The band gap of crystals of four elements and the search for a prescribed value

It is asked which of 10 crystals of four elements has a band gap of 2.619 eV, within 0.100 eV. The band gap is calculated with r2SCAN in the unnamed code for one candidate at a time.

The table below lists the formation energy of the candidates, as obtained in earlier calculations.

| candidate | formation energy (eV/atom) |
|---|---|
| AgSbSeS (R3m) | -0.21 |
| Al4CoNi2Ir (Pmmm) | -0.72 |
| NaCa2Sb3O10 (P4/mmm) | -1.93 |
| TiPbBi2O6 (Pmm2) | -1.75 |
| In6SbAs3P2 (P3m1) | -0.33 |
| Ti2NbMoN4 (Cmmm) | -1.29 |
| SrSc2TiO6 (R32) | -3.36 |
| RbKNb2O6 (R3m) | -2.74 |
| Sr2ZrRuO6 (I4/m) | -2.82 |
| Ba2NaTa3O10 (P4/mmm) | -3.09 |

Earlier results for crystals of four elements show that those with a higher formation energy mostly have a smaller band gap. This is used to guide the choice of candidates. The search begins with Al4CoNi2Ir, and its band gap is found to be 0.000 eV. To raise the result, a crystal with a lower formation energy is required, and SrSc2TiO6, with -3.36 eV/atom, is selected. It gives 2.597 eV. The target of 2.619 eV is met within the tolerance, and the search among the crystals ends here.